The question was which strain along a shortest lattice vector under uniaxial stress brings the electron affinity of GeBi2Te4 (single layer) to 4.289 eV, give or take 0.009 eV. I answered it with PBEsol runs in VASP. We can only run it at -1, 0, +1 and +2 %.

I started at 0 %. That gave 4.226 eV. That was below the target, and one run can't show the direction. A second run at +2 % gave 4.366 eV. Drawing a straight line through the last two points gives about +0.9 %. The closest I could run was +1 %, which gave 4.291 eV. This lies within the tolerance of the target. The search took three runs.